The task is to find the pressure that brings the lattice parameter b of HfTiO4 (Pmn2_1) to 9.4173 Å, within 0.0050 Å. Each run is a calculation with PBE in VASP 6.6.1. The choice of setting is limited. A run can be made at 0, 2, 4 and 6 GPa only.

The first run, at 0 GPa, gives 9.4864 Å. The current value is too high. We recall that pressure usually shortens the lattice parameters. This points to 2 GPa as the next setting, and the calculation gives 9.4521 Å. A straight line through the two latest results suggests about 4.0 GPa. Since 4 GPa is the nearest setting, we run there. It gives 9.4197 Å. The target of 9.4173 Å is thus met. The search required three runs.